Locating a target volume per atom for AlAuAsI (R3m) by scanning the biaxial strain in the (0001) plane

This work finds, by PBE calculations with VASP, the biaxial strain in the (0001) plane for which the volume per atom of AlAuAsI (R3m) equals 28.14 Å³ to within 0.05 Å³. The accessible settings are limited to -0.8, 0, +0.8 and +1.6 %.

We start at 0 % and obtain 28.44 Å³. The value so far is too high. Since stretching a crystal usually gives it more volume, the next run uses -0.8 % and gives 28.13 Å³. The result agrees with the target of 28.14 Å³ within the tolerance, and the search is complete.